Calculations with vdW-DF-cx in SIESTA are run on 14 crystals of space group C2/m, one after the other, until one has a band gap of 1.6 eV within 0.1 eV. Before these calculations, all structures had been relaxed with PBE.

For each candidate, the mean atomic mass is known in advance. The values are:

\begin{tabular}{lr}
\hline
candidate & mean atomic mass (u) \\
\hline
Sr4VAlO8 & 39.74 \\
Ni3Pt2 & 113.25 \\
Sc2AlInN4 & 35.97 \\
In2Ge2O7 & 44.26 \\
Sr4TaAlO8 & 49.03 \\
In2Si2O7 & 36.16 \\
IrRu2 & 131.45 \\
Al2O3 & 20.39 \\
CoPd & 82.68 \\
Si2Ge & 42.93 \\
Al3Ag & 47.20 \\
ScAlN2 & 24.99 \\
Sr4AlSbO8 & 44.80 \\
Sr4NbAlO8 & 42.74 \\
\hline
\end{tabular}

Earlier data on crystals of space group C2/m show a trend. A higher mean atomic mass mostly comes with a smaller band gap.

A first calculation on IrRu2 gives 0.0 eV. The result falls short of the target. We move to CoPd, with a lower mean atomic mass of 82.68 u, and get 0.0 eV. Too low. Next is In2Ge2O7, whose mean atomic mass is lower at 44.26 u. The result is 1.6 eV. This is the crystal sought. The search ends after three runs.